### Finding the biaxial strain in the (010) plane at which Ti3NbO8 (P2/m) reaches a set mean nearest-neighbour distance

The question is at which biaxial strain in the (010) plane the mean nearest-neighbour distance of Ti3NbO8 (P2/m) comes to 1.9735 Å, within 0.0008 Å. The runs use vdW-DF-cx in SIESTA. The choice of setting is limited to -1, 0, +1 and +2 %.

Run 1 is at 0 %. It gives 1.9686 Å.

Result so far: too low. From physics, stretching a crystal usually moves its atoms apart. The search therefore continues with +2 %, which gives 1.9757 Å.

A straight line through the last two runs reaches the target at about +1.4 %. The nearest available setting is +1 %. It gives 1.9732 Å.

This is within the tolerance. The search ends.